Finding the strain along [010] under uniaxial stress that gives Al3InN4 (Cm) a wanted minimum direct gap

Question: at what strain along [010] under uniaxial stress is the minimum direct gap of Al3InN4 (Cm) equal to 2.697 eV, within 0.010 eV? Method: r2SCAN calculations with VASP. Only the settings -3, -1.5, 0, +1.5 and +3 % are available for runs.

The search begins at 0 %, which gives 2.772 eV. That is too high, and one run does not show which way to go, so we try -3 %. It gives 2.610 eV. Draw a straight line through the last two results: it hits the target near -1.4 %. The nearest setting we can use is -1.5 %, and it gives 2.697 eV. This meets the target of 2.697 eV: -1.5 % gives 2.697 eV, and the search ends after three runs.